### Se (P3_221): setting the band gap by strain along [11-20] under uniaxial stress

The aim is to find the strain along [11-20] under uniaxial stress at which the band gap of Se (P3_221) reaches 1.456 eV, to within 0.005 eV. Calculations with GLLB-SC in GPAW 26.7.0 are used for this. Before the calculations, the structures were relaxed using r2SCAN+D3(BJ). Calculations are restricted to -2.25, -1.5, -0.75 and 0 %, with no values in between.

At 0 %, the first result is 1.523 eV. The search began at one end of the range, where the value came out too high. Moving to the only side left, -1.5 % gives 1.458 eV. That meets the target of 1.456 eV within the tolerance, and the search stops after two runs.